For ZrN (rock salt), I searched for the share of Zr replaced by Hf that gives a mean nearest-neighbour distance of 2.2775 Å, within 0.0010 Å. The runs used PBE in Quantum ESPRESSO. The settings available to me are 0, 25, 50, 75 and 100 %, and nothing in between.

At 0 %, the first result is 2.2970 Å. Since the first run already used a setting at the end of the range, there was nowhere to go but back. Its value had been too high. I moved to 25 %. That run gives 2.2905 Å. A linear estimate through the last two runs points to about 75 %. 75 % is the nearest setting available, and it gives 2.2775 Å. That is within the tolerance, so the search stops here.